## Crystals that contain scandium with a prescribed longitudinal speed of sound

Which of 12 crystals that contain scandium has a longitudinal speed of sound of 3.7 km/s, within 0.1 km/s? Candidates are calculated one after another with SevenNet-0 in SevenNet. Each candidate's volume per atom, taken from earlier calculations, is shown in the following table.

| candidate | structure | volume per atom (Å³) |
|---|---|---|
| YScInN3 | Imm2 | 13.164 |
| ScNbFe4 | F-43m | 13.535 |
| ScAlO3 | R32 | 10.304 |
| Y3ScGa2N6 | C2/m | 12.701 |
| ScAlO3 | R-3 | 10.258 |
| YScP2O8 | I-4m2 | 11.599 |
| ScGaAu2S4 | P-3m1 | 22.456 |
| Ba2ScTaO6 | P4/mmm | 14.439 |
| Sr2ScTaO6 | P4/mmm | 13.659 |
| Sc2Os2O7 | Fd-3m | 11.252 |
| ScZnGaO4 | Imma | 11.560 |
| Sc2AlRuO6 | R3 | 10.758 |

Within crystals that contain scandium, earlier results link a larger volume per atom to a lower longitudinal speed of sound in most cases, which guides the choice of candidates.

A first calculation, for Ba2ScTaO6, yields 6.1 km/s. Since the result exceeds the target, ScGaAu2S4 follows, its volume per atom being larger at 22.456 Å³. The result is 3.7 km/s. This is the crystal the search was looking for, found after two runs.